### Screening films that contain molybdenum for a target density of states near the Fermi level

The target is a density of states near the Fermi level of 1.15 states/eV per atom ± 0.03 states/eV per atom. Among 12 films that contain molybdenum, candidates are calculated one by one using LDA (Quantum ESPRESSO). Previously calculated mean nearest-neighbour distances for all candidates are as follows.

```
candidate	crystal structure	film	mean nearest-neighbour distance (Å)
TiMo(010)	Cmme	9.1 Å	2.5920
NbMo5(010)	Cmmm	20.0 Å	2.6712
TiTaWMo(010)	Cmm2	6.8 Å	2.6677
WMoSi4(100)	C2/m	7.8 Å	2.5120
HfMoCN(11-20)	P3m1	8.8 Å	2.0924
Mo2N(10-11)	R-3m	4.9 Å	2.0403
Ni3Mo(100)	Pmmn	6.2 Å	2.4364
WMo4(010)	Fmmm	4.4 Å	2.5358
WMoC2S2(010)	Cm	3.7 Å	1.8766
Ru3Mo(0001)	P6_3/mmc	6.4 Å	2.5718
Ti3Mo2Si5(010)	–	10 Å, Mo at the surface	2.6008
WMo(100)	Cmmm	7.8 Å	2.6249
```

Earlier results for films that contain molybdenum show that a larger mean nearest-neighbour distance mostly accompanies a higher density of states near the Fermi level. This trend guides the choice of candidates.

Starting with WMo(100), the density of states near the Fermi level is 1.26 states/eV per atom.

Since the result is too high, the next candidate has a smaller mean nearest-neighbour distance. WMo4(010), with 2.5358 Å, gives 0.99 states/eV per atom.

Assuming a straight line through the last two results, the target lies at a mean nearest-neighbour distance of about 2.5886 Å. TiMo(010) (2.5920 Å) is closest and yields 1.43 states/eV per atom.

From a linear fit to the last two results, the target corresponds to a mean nearest-neighbour distance near 2.5562 Å. Ru3Mo(0001), at 2.5718 Å, is calculated next: 1.15 states/eV per atom.

This crystal meets the criterion. The search ends after four runs.